# Search over strain along [001] under uniaxial stress for a target transverse strain in LaMnGe (P4/nmm)

Using the unnamed code with LDA, runs for LaMnGe (P4/nmm) at different values of strain along [001] under uniaxial stress are made until the transverse strain comes within 0.070 % of -0.675 %. Available settings for the runs: -2, -1, +1 and +2 %, and no others.

First run at -1 %: 0.306 %. Current result is too high, and a crystal that is stretched in one direction usually shrinks across it. That points to +1 %, which comes out at -0.323 %. Drawing a straight line through the two latest results puts the target at about +2.1 %, so +2 % is used as the nearest available setting. Result: -0.709 %. Close enough to -0.675 %. Done after three runs.